# Determination of the pressure at which Nb2VN3 (P-6m2) attains a target lattice parameter a

Calculations with PET-OMAD-S in UPET were used to establish the pressure at which Nb2VN3 (P-6m2) attained a lattice parameter a of 2.848 Å, with a tolerance of 0.002 Å. The grid of settings comprised 0, 4, 8 and 16 GPa only.

The search began at 0 GPa, where the value was 2.876 Å. The run so far had given a value that was too high. The next setting, 4 GPa, was taken on the side indicated because pressure usually shortens the lattice parameters. It yielded 2.862 Å.

The straight line through the previous two runs crossed the target at about 8.0 GPa. At 8 GPa, the setting nearest to this, the value was 2.849 Å. This was within the tolerance, and the search ended.